We look for the biaxial strain in its plane that brings the ionisation energy of MnBi2Te4 (single layer) to 4.80 eV, to within 0.02 eV, with PBE calculations run in GPAW with local orbitals. Structures were relaxed beforehand with PBEsol. You can run the calculation at 0, +1.5, +3 and +6 %, but at no other setting.

The run at +3 % comes first and returns 4.65 eV. That is too low, and one run does not show which way to go, so a second run follows at 0 %: 4.41 eV. The linear estimate from the last two runs is about +4.9 %, so the next run is at +6 %, the closest available setting: 4.79 eV. That meets the target 4.80 eV within the tolerance. Search complete after three runs.